**Finding the biaxial strain in the (110) plane that gives BaSrHfTiO6 (I-4) a chosen minimum direct gap**

The aim is a minimum direct gap of 4.05 eV for BaSrHfTiO6 (I-4), within 0.01 eV, and the setting to vary is the biaxial strain in the (110) plane. Each run is an HSE06 calculation in VASP. The geometries used here come from an earlier relaxation with PBEsol, which is a different method. My calculations are limited to the following settings: -2, -1, 0, +1 and +2 %.

To start, I take 0 % and get 4.13 eV. That is too high, and a single run does not tell me which way to go, so I try -1 % next. This gives 4.15 eV. The last step went the wrong way, so I try +2 %, on the other side. It gives 4.01 eV. A linear estimate based on the last two runs points to about +1.1 %. At +1 %, the nearest available setting, the result is 4.05 eV. The result lies within the tolerance of the target, so I am done after four runs.